The target is an elastic constant C33 of 463.55 GPa, within 20.00 GPa, among 15 crystals that contain carbon. The elastic constant C33 is obtained for one candidate at a time from PET-OMat-S calculations in UPET. The formation energy of each candidate is known from earlier calculations and is listed below.

| candidate | formation energy (eV/atom) |
|---|---|
| ZrNb5CN5 (P3m1) | -1.0564 |
| TiSiC2 (P-4m2) | -0.0447 |
| NbCrSiC (R3m) | -0.2138 |
| HfVCN (P4/mmm) | -0.9576 |
| Hf6TaC4N3 (R3m) | -1.2540 |
| HfTi2C3 (P-3m1) | -0.8767 |
| Zr2NbC (P6_3/mmc) | -0.3510 |
| TiNbC2 (P6_3mc) | -0.2452 |
| Ti3V5C4 (P3m1) | -0.4446 |
| HfTiV2C2N2 (P4/mmm) | -0.9658 |
| ScNbInC (P-6m2) | -0.5511 |
| Mn6Co2CN (P4/mmm) | -0.0764 |
| Ta3Mo3C4 (P3m1) | -0.3148 |
| V5C2N3 (R-3m) | -0.8081 |
| Ge5Sn2C (R3m) | 0.3057 |

In earlier results for crystals that contain carbon, the formation energy and the elastic constant C33 mostly move in opposite directions: a higher formation energy goes with a lower elastic constant C33. This is used to select candidates. A first calculation for Mn6Co2CN yields 233.91 GPa. As the value falls short of the target, the next candidate is chosen with a lower formation energy. This is ScNbInC (-0.5511 eV/atom), which yields 207.97 GPa. The value obtained for ScNbInC departs from the target rather than approaching it. This shows that the formation energy is not the only relevant factor, and further candidates are considered. Since the value is too low, a candidate with a lower formation energy follows, namely Hf6TaC4N3 with -1.2540 eV/atom. The calculation gives 445.43 GPa. Having reached the target after three runs, the search ends with this crystal.